Using GPAW with PBEsol, we search for the biaxial strain in the (10-10) plane at which SiC (P3m1) has a density of 3.14 g/cm³, to within 0.02 g/cm³. Runs can be done at -3, -1.5, 0, +1.5 and +3 %, but not at any setting in between or beyond.

The search begins at -3 %, with a result of 3.37 g/cm³. So far the value is too high. Since stretching a crystal usually lowers its density, the next setting to try is -1.5 %, which gives 3.28 g/cm³. A straight line through the last two runs reaches the target at about +0.8 %. The nearest available setting is +1.5 %, which gives 3.13 g/cm³. This lies within the tolerance, and we stop here after three runs.